The task is to find the pressure at which CsPbI3 (cubic perovskite) has a volume per atom of 45.46 Å³, within 0.40 Å³. The calculations use PET-MAD-S 1.6+D3(BJ) in UPET. Results can be obtained at 0, 1, 2, 3 and 4 GPa only.

The search begins at 0 GPa, which gives 50.00 Å³. So far the value is too high. It is known that pressure lowers the volume per atom. This points to 1 GPa as the next setting. The result is 47.40 Å³. Joined by a straight line, the last two runs reach the target at about 1.7 GPa. So the next run is at 2 GPa, the nearest setting available. It gives 45.40 Å³. This is within the tolerance of the target. The search ends with three runs in total.